The question is at which biaxial strain in the (001) plane the mean nearest-neighbour distance of KNi2Se2 (I4/mmm) reaches 2.5441 Å, to within 0.0008 Å. Calculations with the unnamed code at the PBEsol level are used to answer it. Calculations are, however, available only at -2, -1, 0, +1 and +2 %, so the answer must be drawn from these settings alone.

At 0 %, the calculation yields 2.5394 Å. +1 % is the setting taken next. The reasoning is straightforward: the value is at present too low, and stretching a crystal usually moves its atoms apart. At +1 % the calculation gives 2.5439 Å. The result lies within the tolerance, so no further runs are needed.